Aim of this experiment: find, among 12 crystals that contain oxygen, one with a mean nearest-neighbour distance of 2.044 Å (tolerance 0.020 Å). Method: PET-MAD-S 1.6 in UPET 0.3.1, one candidate after the other. Before the search, the mean atomic mass of each candidate is available. The values are these:

| candidate | structure | mean atomic mass (u) |
|---|---|---|
| Zr2TiGeO8 | I-4 | 35.9 |
| Ge3SnO8 | Cmmm | 38.7 |
| YTaO4 | P2/c | 55.6 |
| TiO2 | P4_2/mnm | 26.6 |
| SrSnO3 | I4/mcm | 50.9 |
| SiO2 | R32 | 20.0 |
| Sr3ZrHf2O9 | P4/mmm | 57.0 |
| BaAuO2 | C2/m | 91.6 |
| V2AgHO6 | R3 | 30.7 |
| ScPO4 | I4_1/amd | 23.3 |
| YScSi2O7 | C2 | 27.5 |
| Cu2PdO4 | I4_1/a | 42.5 |

To guide the choice, we rely on a trend seen in earlier results for crystals that contain oxygen: where the mean atomic mass is higher, the mean nearest-neighbour distance is mostly larger as well.

For Zr2TiGeO8, the first candidate, the mean nearest-neighbour distance is 1.867 Å.

Since we are below the target, we move to a higher mean atomic mass. SrSnO3, at 50.9 u, gives 2.161 Å.

Linear estimate from the last two points: a mean atomic mass of about 44.9 u. The closest remaining candidate is Cu2PdO4, at 42.5 u, and it yields 1.875 Å.

The search ran for three runs and did not find the wanted crystal. Both the rule that steered it and the results so far call for a mean atomic mass between 42.5 u and 50.9 u. The list of untried candidates contains no crystal with a mean atomic mass in that range. The closest result was that of SrSnO3, 2.161 Å.